**Tuning the uniaxial stress of Ag3AsS3 (R3c) by strain along [0001] under uniaxial stress**

The strain along [0001] under uniaxial stress at which the uniaxial stress of Ag3AsS3 (R3c) equals 0.279 GPa within 0.030 GPa is sought. Calculations are carried out with PBEsol in VASP. The available settings are limited to -3, -1.5, +1.5 and +3 %, and no runs are possible at other values.

The search is started at -1.5 %, where -0.179 GPa is found.

The next setting is +1.5 %, since the value so far is too low and more stretching needs more tensile stress. The run with +1.5 % returns 0.155 GPa.

A linear estimate places the target at about +2.6 %. Since +3 % is the nearest setting available, the next run is made there, with a result of 0.277 GPa.

This result is accepted as within the tolerance, and the search is concluded.